Calculations with GFN1-xTB in tblite 0.8.0 are used to find the biaxial strain in the (11-20) plane at which the volume per atom of TiVC2 (R-3m) equals 8.87 Å³ to within 0.02 Å³. Only the settings -2, -1, 0, +1 and +2 % were available for the runs.

At +2 %, the first run yields 9.31 Å³. It is known that stretching a crystal usually gives it more volume. With the present value too high, the next run therefore uses 0 %, which yields 9.09 Å³. From a straight line through the last two points, about −2.0 % should reach the target. Running at the nearest setting, −2 %, gives 8.87 Å³. Here the tolerance is met, and the search stops after three runs in total.